To find which of 10 crystals of three elements has an effective electron mass of 0.150 mₑ within 0.020 mₑ, I calculated the effective electron mass for one candidate at a time with PBEsol in GPAW.

The minimum direct gap of every candidate is available from previous calculations, listed below.

| candidate | minimum direct gap (eV) |
|---|---|
| Zn3Te2S (I-4m2) | 1.04 |
| Si3SnO8 (Immm) | 3.55 |
| Li6BiAs (P4/mmm) | 0.66 |
| CaCu2Se2 (P-3m1) | 0.66 |
| Zn5CdS6 (P3m1) | 1.60 |
| Na2InCl3 (P-3m1) | 2.82 |
| Ba3WO6 (Fm-3m) | 2.70 |
| Al2InSb3 (Cm) | 0.65 |
| MgZn2Te3 (Imm2) | 1.53 |
| Al2In3As5 (Imm2) | 0.36 |

Looking at earlier results for crystals of three elements, the ones with a larger minimum direct gap mostly show a larger effective electron mass, so the minimum direct gap serves as a guide in the choice.

The calculation for Na2InCl3, the first candidate, gives 0.790 mₑ.

That is too high, so the next candidate should have a smaller minimum direct gap: Al2In3As5, with 0.36 eV. It gives 0.034 mₑ.

That is too low, so the next candidate should have a larger minimum direct gap: Zn3Te2S, with 1.04 eV. It gives 0.106 mₑ.

Drawing a straight line through the last two points, the target sits near a minimum direct gap of 1.46 eV. The closest remaining crystal is MgZn2Te3, at 1.53 eV, which gives 0.113 mₑ.

Too low. A larger minimum direct gap should help, so Zn5CdS6 is next, with a minimum direct gap of 1.60 eV, and it gives 0.163 mₑ.

So this crystal is the one, found after five runs.